Setting the strain normal to the plane of SiGe (P-6m2) through the biaxial strain in the (10-10) plane

Here is the question. At which biaxial strain in the (10-10) plane does the strain normal to the plane of SiGe (P-6m2) reach 0.3 %, within 0.1 %? We answer it with r2SCAN calculations in VASP 6.6.1. The catch is that runs exist for -1.5, -0.75, +0.75 and +1.5 % and for nothing in between.

First try: +0.75 %. That gives −0.3 %. The value came out too low. What we know is that a crystal that is stretched in a plane usually gets thinner across it. So −0.75 % is the sensible next step. It gives 0.3 %. That is close enough to the target. The search took two runs.